Among 10 indium-doped crystals, we look for a substitution energy of 3.575 eV, within 0.100 eV. Calculations with r2SCAN in the unnamed plane-wave code handle one candidate at a time. Previous work has computed the distance to the site's neighbours for each candidate. The table collects these values.

| candidate | crystal structure | defect | mean distance to neighbours (Å) |
|---|---|---|---|
| SrHg | CsCl type | In-doped, cell of 32 atoms | 3.472 |
| Cd6Se5S | R3 | In-doped, cell of 24 atoms | 2.672 |
| GaAgTe2 | I-42d | In-doped, cell of 32 atoms | 2.802 |
| Ti3Ga | P6_3/mmc | In-doped, cell of 24 atoms | 2.894 |
| Mg6AlSn | P-6m2 | In-doped, cell of 24 atoms | 3.135 |
| Al3GaP2N2 | P3m1 | In-doped, cell of 32 atoms | 2.211 |
| CdS | R3m | In-doped, −0.75% biaxial strain in the (111) plane, cell of 32 atoms | 2.517 |
| MgGeP2 | I-42d | In-doped, cell of 40 atoms | 2.527 |
| Si7SnC8 | F-43m | In-doped, cell of 32 atoms | 2.173 |
| TaMo3N4 | P-3m1 | In-doped, cell of 32 atoms | 2.358 |

In earlier results for indium-doped crystals, those with a larger distance to the site's neighbours mostly had a lower substitution energy. This rule shapes which candidate comes next.

The first calculation is for In-doped GaAgTe2. It yields -0.085 eV.

The result is too low. The next pick is In-doped Si7SnC8, with a smaller distance to the site's neighbours of 2.173 Å. It returns 3.574 eV.

That result is close enough to the target of 3.575 eV. The search ends with this crystal.